### Finding the strain along the line at right angles to a shortest lattice vector under uniaxial stress that sets the film height of GaTe (single layer)

The task is to find the strain along the line at right angles to a shortest lattice vector under uniaxial stress at which GaTe (single layer) has a film height of 5.372 Å, within 0.006 Å. Each trial is a MACE-MPA-0+D3(BJ) calculation in MACE. We are restricted to the settings 0, +1, +2 and +4 %, since runs are possible at these and at no others.

The first run, at 0 %, gives 5.415 Å. The opening run, at an extreme setting, gave too high a value. That leaves settings on a single side. Next is +2 %, with a result of 5.353 Å. From a linear estimate, about +1.4 % should hit the target. The closest available setting is +1 %, and its result is 5.384 Å. No available setting meets the tolerance. The target, 5.372 Å, falls between the results at the neighbouring settings +1 % and +2 %, and the nearer of them is +1 %, giving 5.384 Å. Interpolating linearly between the two, we would reach the target at roughly +1.4 %.